I looked for the strain along [001] under uniaxial stress at which RuO2 (rutile) has a mean nearest-neighbour distance of 1.888 Å, within 0.001 Å. The runs used GFN1-xTB in tblite 0.8.0. Keep in mind that the settings are limited to -1, -0.5, 0, +0.5 and +1 %.

The first run, at 0 %, gave 1.884 Å.

That is too low. One run doesn't tell which way to go, so I ran a second one at -1 %. It gave 1.888 Å.

This lies within the tolerance of the target. The search took two runs.